Searching sheets that contain selenium for a given effective electron mass

Among 9 sheets that contain selenium, I look for one with an effective electron mass of 0.323 mₑ, allowing 0.020 mₑ either way. Each candidate is calculated separately with rVV10 in the unnamed plane-wave code. The following table lists the band gap for every candidate, as known from earlier calculations.

```
candidate,form,band gap (eV)
Al2Se5,single layer,1.4
ScSbTe2Se,single layer,0.9
BiSbTeSe2,single layer,0.8
Ga4Se3S,2 layers,1.2
PbAs2Te2Se2,2 layers,0.4
PbSeO3,3 layers,2.8
MoSe2,single layer,1.4
GeSe,2 layers,1.1
ScSiSe3,single layer,1.2
```

Among sheets that contain selenium, a larger band gap mostly goes with a larger effective electron mass, as earlier results show. This tells me which candidate to try.

1. My first calculation is for ScSbTe2Se, and it gives 0.257 mₑ.
2. Too low, so the next candidate should have a larger band gap. I pick GeSe, with 1.1 eV, which gives 0.180 mₑ.
3. With GeSe the value moved the wrong way, which shows that the band gap is not the only thing that matters. The search goes on. To bring the value up, I go to a crystal with a larger band gap: Al2Se5 (1.4 eV). It gives 0.320 mₑ.

This crystal meets the requirement, so no further candidates need to be checked.